Using GPAW at the PBEsol level, I search 15 films with (11-20) faces that contain antimony for an ionisation energy of 5.146 eV, with a tolerance of 0.020 eV, calculating one candidate at a time. For each candidate, earlier calculations provide the band gap, which I list below.

```
candidate         crystal structure                     film  band gap (eV)
AlGaInSb3(11-20)               P3m1                    4.4 Å           1.15
GaInSb2(11-20)                 P3m1                    4.4 Å           1.27
TaGe2Sb(11-20)                  R3m                    3.7 Å           0.49
CdSnSb2(11-20)                 P3m1                    4.6 Å           0.92
GaAlSb2(11-20)                  R3m                    4.3 Å           1.18
AlSb(11-20)                       –  11 Å, Sb at the surface           1.09
AlB2Sb2As(11-20)               P3m1                    7.6 Å           0.38
GaBSb2(11-20)                   R3m                    4.0 Å           0.89
Al5Sb3As2(11-20)                  –  11 Å, As at the surface           1.23
B2SbAs(11-20)                   R3m                    8.9 Å           0.21
AlInSbAs(11-20)                 R3m                    6.5 Å           0.20
Al3Sb2As(11-20)                P3m1                    4.2 Å           1.53
In3Sb2As(11-20)                P3m1                    9.0 Å           0.74
Ga2InSb3(11-20)                P3m1                    8.8 Å           0.60
MgSnSb2(11-20)                  R3m                    9.3 Å           0.31
```

I guide the selection by a trend seen in earlier results for films with (11-20) faces that contain antimony: a larger band gap mostly comes with a higher ionisation energy.

The first candidate is Al3Sb2As(11-20), for which I obtain 5.326 eV. With the result above the target, I move to AlSb(11-20), whose band gap of 1.09 eV is smaller. The calculation gives 5.039 eV. The value lies below the target, so I select GaInSb2(11-20), with a larger band gap of 1.27 eV. I find 5.090 eV. I conclude the search after three runs without finding the wanted crystal. The search rule, together with the computed values, places the required band gap between 1.27 eV and 1.53 eV, and none of the candidates not yet tried lies there. Of all results, the value for GaInSb2(11-20), 5.090 eV, came closest.